The aim is to find, among 11 films that contain aluminium, a crystal whose minimum direct gap is 2.358 eV to within 0.060 eV. The minimum direct gap was computed with r2SCAN+D4 in the unnamed code, one candidate at a time. The table below gives the mean nearest-neighbour distance for each candidate, as obtained in earlier calculations.

```
candidate	crystal structure	film	mean nearest-neighbour distance (Å)
Al2Ga2SiO8(001)	C2/m	22.4 Å	1.7714
AlGaAsP(010)	Cm	11.8 Å	2.3619
GaAlP2(11-20)	P3m1	11.7 Å	2.3274
Li3Al2GaO6(010)	C2/m	4.3 Å	1.8522
LaAlO3(11-20)	R-3c	10.7 Å	1.9676
AlP(10-10)	wurtzite	10.0 Å	2.3137
Sr3Al2O6(101)	I4/mmm	11.0 Å	2.0185
Al2BN3(100)	Cmc2_1	8.9 Å	1.6807
GaAlAs2(11-20)	P3m1	4.0 Å	2.3866
AlGaIn2P4(010)	Cm	10.1 Å	2.3902
AlN(11-20)	wurtzite	4.7 Å	1.8169
```

Among films that contain aluminium, a larger mean nearest-neighbour distance mostly goes with a smaller minimum direct gap, according to earlier results. This guides which candidate to try next.

A first calculation for Sr3Al2O6(101) gives 3.492 eV.

Too high a value calls for a larger mean nearest-neighbour distance. The next candidate is GaAlAs2(11-20), at 2.3866 Å, and it gives 2.272 eV.

Fitting a straight line to the last two results gives a mean nearest-neighbour distance of about 2.3607 Å for the target. The next candidate is AlGaAsP(010) (2.3619 Å), the nearest one remaining, which gives 1.889 eV.

The rule of thumb fails for AlGaAsP(010), whose result lies further from the target. The mean nearest-neighbour distance alone does not determine the outcome, so we proceed with further candidates. Since the result is too low, we moved to a smaller mean nearest-neighbour distance and calculated AlP(10-10) (2.3137 Å), obtaining 2.345 eV.

This crystal therefore meets the requirement, and no further candidates need to be calculated.